The search covers 12 crystals of space group P-6m2, looking for a density of states near the Fermi level of 0.275 states/eV per atom give or take 0.020 states/eV per atom. Each candidate is calculated in turn, with LDA in FLEUR. Before these calculations, each structure was relaxed using r2SCAN+D3(BJ). The table lists the mean atomic mass of each candidate, which is already known.

```
candidate	mean atomic mass (u)
ReMoSe2S2	84.0
TaInSe4	101.9
NbSnS4	56.6
NbReSe2S2	83.5
NbMoS4	52.8
HfMoS4	67.1
TaMoS4	67.5
ZnSiN2	30.4
TiMoS4	45.3
ReWSe2S2	98.7
TiSnS4	49.1
TaSnS4	71.3
```

Among crystals of space group P-6m2, a higher mean atomic mass has mostly gone with a higher density of states near the Fermi level in earlier results. The search uses this as a guide, within crystals of space group P-6m2.

For NbMoS4, the first candidate, the density of states near the Fermi level is 0.454 states/eV per atom. Since the value is too high, ZnSiN2 is chosen for its lower mean atomic mass of 30.4 u. Its result is 0.272 states/eV per atom. That result meets the target of 0.275 states/eV per atom, and the search stops after two runs.